Here we want to know what pressure brings the density of AlN (rock salt) to 4.205 g/cm³, within a tolerance of 0.005 g/cm³. Each step is a calculation with PBEsol using VASP. Keep in mind that runs can only be done at the following settings: 0, 1.5, 3 and 6 GPa.

To begin, a run at 0 GPa yields 4.114 g/cm³. So far the value is too low. Since pressure raises the density, the next setting should lie on the side this points to, so we try 3 GPa. It gives 4.160 g/cm³. From the last two runs, a linear estimate puts the target at roughly 5.9 GPa. We take 6 GPa, the nearest available setting, and obtain 4.205 g/cm³. Since this lies within the tolerance, no further runs are needed.